With LDA in VASP 6.6.1, 13 crystals that contain thallium are calculated one at a time until a formation energy within 0.1000 eV/atom of -2.5535 eV/atom is found.

Known mean atomic mass of the candidates:

\begin{tabular}{lrr}
\hline
candidate & structure & mean atomic mass (u) \\
\hline
Mg3Sc3Tl2 & Amm2 & 77.1 \\
Tl3Pb & P6\_3/mmc & 205.1 \\
Cs2InTlF6 & Fm-3m & 69.9 \\
TlCuO & Pmmm & 94.6 \\
Tl2IBr & P4/mmm & 153.9 \\
Tl4C3 & R-3m & 121.9 \\
MgTl3 & P6\_3/mmc & 159.4 \\
TlS & I4/mcm & 118.2 \\
KTlTeCl6 & R-3m & 64.9 \\
AlTlAsP & Pmm2 & 84.3 \\
Cs2TlFeF6 & Fm-3m & 64.0 \\
Tl4BrCl3 & Pmmm & 125.5 \\
Ca3Tl2Cd & P-3m1 & 106.9 \\
\hline
\end{tabular}

Within crystals that contain thallium, the mean atomic mass and the formation energy have so far tended to rise together, those with a higher mean atomic mass mostly having a higher formation energy. This informs the selection.

Candidate 1: TlS. Result: -0.2741 eV/atom. This is too high, so a crystal with a lower mean atomic mass is taken next: Cs2TlFeF6, with 64.0 u. It gives -2.5356 eV/atom. This crystal is therefore the one sought, and no further candidates are examined.